Search over strain along [100] under uniaxial stress for a target transverse strain in CuAg (P4/mmm)

Calculations with r2SCAN in GPAW 26.7.0 are used to find the strain along [100] under uniaxial stress at which the transverse strain of CuAg (P4/mmm) equals −0.4 % to within 0.1 %. No settings other than -2, -1, +1 and +2 % can be run.

The initial calculation is made at −1 % and returns 0.4 %. Status: the value is too high. It is known that a crystal that is stretched in one direction usually shrinks across it. Setting +2 % lies on the side this indicates, and its result is −0.7 %. The last two runs, joined by a straight line, point to roughly +1.2 %. Run at +1 %: −0.4 %. The search ends here, since the result is close enough to the target. Total: three runs.